The band gap of Ba4Nb2AlFeO12 (Amm2) was to be brought to 0.43 eV, within 0.02 eV, by choice of the strain along [010] under uniaxial stress. The runs used PBEsol+U in VASP. Relaxation of the structures had been done with PBE, ahead of the calculations listed here. Only the settings 0, +1.5, +3 and +4.5 % were available for the runs.

The first run, at 0 %, gave 0.87 eV. After the first run at an extreme setting gave a value that was too high, the search was limited to settings on one side. The result for +3 % was 0.60 eV. A straight line through the last two runs reached the target at about +4.9 %. The nearest setting available, +4.5 %, gave 0.42 eV. This was within the tolerance, and the search ended after three runs.

The runs were made in the following order.

```
strain (%)  band gap (eV)
0                    0.87
3                    0.60
4.5                  0.42
```